Among 8 aluminium vacancies in crystals that contain nickel, one with a defect formation energy of 2.02 eV is sought. The tolerance is 0.07 eV. Candidates are calculated one after the other with PET-OMat-S in UPET. Each candidate already has a calculated outward shift of the neighbours. The values are as follows.

| candidate | crystal structure | defect | mean outward shift of neighbours (Å) |
|---|---|---|---|
| Al3NiPtIr | P4mm | Al vacancy (next to 6 Al, 4 Ir and 4 Ni), cell of 23 atoms | −0.019 |
| TiAl3Ni2 | P-3m1 | Al vacancy (next to 6 Al and 6 Ni), cell of 23 atoms | −0.013 |
| Ti4Al11Ni | P4mm | Al vacancy (site 7 of 7), cell of 31 atoms | −0.034 |
| Al8Cd2NiPt | P2/m | Al vacancy (next to 3 Cd and 1 Pt), cell of 23 atoms | −0.432 |
| Ti2TaAl11Ni2 | P4mm | Al vacancy (site 7 of 7), cell of 31 atoms | −0.093 |
| Al4Ni3Pt | P4/mmm | Al vacancy (13-fold site), cell of 31 atoms | −0.023 |
| Al3Ni2 | P-3m1 | Al vacancy (11-fold site), cell of 29 atoms | −0.043 |
| Al2Ni | CdI2 type | Al vacancy, cell of 26 atoms | 0.017 |

Earlier results for aluminium vacancies in crystals that contain nickel show a trend. Those with a larger outward shift of the neighbours mostly have a higher defect formation energy. This guides the choice. The rule applies only to aluminium vacancies in crystals that contain nickel.

The first candidate is the Al vacancy in Al3Ni2. Its defect formation energy comes out at 1.85 eV. The result is below the target. So a crystal with a larger outward shift of the neighbours comes next: the Al vacancy in TiAl3Ni2, at −0.013 Å. It yields 2.00 eV. This is the crystal sought. The search is complete.